### Crystals that contain oxygen screened by effective electron mass

The question is which of 8 crystals that contain oxygen reaches an effective electron mass of 0.522 mₑ to within 0.010 mₑ. Candidates are calculated one after another with PBEsol in VASP.

Values of minimum direct gap from earlier calculations are given for all candidates in the table below.

```
candidate  structure  minimum direct gap (eV)
Sc3InO6          R-3                     3.94
HfSi2SnO8        I-4                     3.00
TaNbAg2O6         R3                     1.72
Ge2CO6            C2                     3.76
HfSi2SnO8       Cmmm                     2.78
SiO2            Cmcm                     5.51
CaZn2CdO4       Amm2                     0.80
Mg2HfTiO6       I4/m                     2.58
```

For crystals that contain oxygen, previous results show that the effective electron mass is mostly larger where the minimum direct gap is larger. The next candidate is chosen with this in mind.

1. The first candidate is SiO2, and its effective electron mass comes out at 0.619 mₑ.
2. Too high. Moving to a smaller minimum direct gap, the search takes Sc3InO6, whose minimum direct gap is 3.94 eV, and obtains 0.528 mₑ.

This is the crystal that was sought, and the search ends.